Searching sheets that contain tin for a given work function

One of 9 sheets that contain tin is to be found whose work function is 5.8 eV, to within 0.1 eV. PBEsol calculations in SIESTA 5.4.2 treat one candidate at a time.

Table: mean nearest-neighbour distance for each candidate, from earlier calculations.

<table>
<tr><th>candidate</th><th>mean nearest-neighbour distance (Å)</th></tr>
<tr><td>GeSnTe4</td><td>2.868</td></tr>
<tr><td>HfSn2Te6</td><td>2.912</td></tr>
<tr><td>MoSnS4</td><td>2.449</td></tr>
<tr><td>SnTeS</td><td>2.733</td></tr>
<tr><td>NbSnSe4</td><td>2.627</td></tr>
<tr><td>TiSnSe4</td><td>2.603</td></tr>
<tr><td>HfSnTe2Se2</td><td>2.752</td></tr>
<tr><td>HfSnTe2SeS</td><td>2.694</td></tr>
<tr><td>ZrSnSe4</td><td>2.708</td></tr>
</table>

Since earlier results for sheets that contain tin mostly pair a larger mean nearest-neighbour distance with a smaller work function, the search is guided by the mean nearest-neighbour distance.

1. Starting with SnTeS, the calculation gives 5.2 eV.
2. The result is below the target. A smaller mean nearest-neighbour distance is needed, so MoSnS4 (2.449 Å) comes next and gives 6.0 eV.
3. The result is above the target. A larger mean nearest-neighbour distance is needed, so NbSnSe4 (2.627 Å) comes next and gives 5.5 eV.
4. The value falls short of the target, so the choice moves to a smaller mean nearest-neighbour distance. TiSnSe4 (2.603 Å) gives 5.8 eV.

With this result the target 5.8 eV is met, and this crystal is the answer.